Finding the strain along [001] under uniaxial stress that gives ZnSe (zinc blende) a target transverse strain

We want the transverse strain of ZnSe (zinc blende) to come to -1.1 %, give or take 0.1 %, and we look for the strain along [001] under uniaxial stress that does this. Each run is an r2SCAN calculation in the unnamed plane-wave code. Keep in mind that runs are possible only at -3, -1.5, +1.5 and +3 %.

At +1.5 %, the starting point, the result is -0.5 %.

So far the result is too high. We know that a crystal that is stretched in one direction usually shrinks across it, and this tells us which side to move to. The next setting is +3 %, and it gives -1.1 %. This is close enough to -1.1 %, so the search is complete after two runs.